# Searching over the pressure for a target lattice parameter a in AlB5P6 (Amm2)

For AlB5P6 (Amm2), which pressure gives a lattice parameter a of 6.709 Å, to within 0.040 Å? Calculations with r2SCAN+rVV10, run in VASP 6.6.1, will tell us. Calculations can only be run at the following settings: 0, 1.5, 3 and 6 GPa.

Starting at 0 GPa, we obtain 7.264 Å. The current value is too high, and pressure usually shortens the lattice parameters. This points towards 1.5 GPa, where the result is 6.945 Å. From a straight line through the two most recent points, the target lies near 2.6 GPa. At 3 GPa, the nearest available setting, the result is 6.726 Å. As this falls within the tolerance, we stop the search, having made three runs in total.